### Tuning the lattice parameter a of CuO2 (Fd-3m) by pressure

The aim is to determine at which pressure the lattice parameter a of CuO2 (Fd-3m) reaches 7.99 Å, within 0.01 Å. This is addressed with calculations at the PBE level in VASP 6.6.1. Calculations are available only at 0, 2, 4 and 8 GPa.

The search begins at 0 GPa, where the result is 8.28 Å. So far the result is too high. It is known that pressure usually shortens the lattice parameters. The search therefore moves to 4 GPa, and the result there is 8.12 Å. The last two results, joined by a straight line, point to about 7.2 GPa. The nearest available setting is used, at 8 GPa, and gives 7.99 Å. With this result inside the tolerance, the search is complete after three runs.